Which of 8 crystals that contain lanthanum has a maximum zone-centre phonon frequency without LO shift of 162 cm⁻¹, within 20 cm⁻¹? To find out, we calculate the maximum zone-centre phonon frequency without LO shift with AM05 in VASP, one candidate at a time.

Here is the known mean atomic mass for each candidate:

```
candidate   structure  mean atomic mass (u)
La2Be3P4        P-6m2                 47.64
La3SnO          Pm-3m                110.29
LaGa2          P6/mmm                 92.79
LaAu2          P6/mmm                177.62
La3ZrO          Pm-3m                104.79
LaGaO3           R-3c                 51.33
LaAg2          P6/mmm                118.22
LaPd3      Cu3Au type                114.54
```

Previous results give us a rule of thumb for crystals that contain lanthanum. When their mean atomic mass is higher, their maximum zone-centre phonon frequency without LO shift is mostly lower, and this guides the choice. We start with La2Be3P4, which comes out at 717 cm⁻¹. That is too high, so the next pick has a higher mean atomic mass: LaAg2, at 118.22 u. It gives 150 cm⁻¹. That matches the target of 162 cm⁻¹, so this crystal is the one the search was after.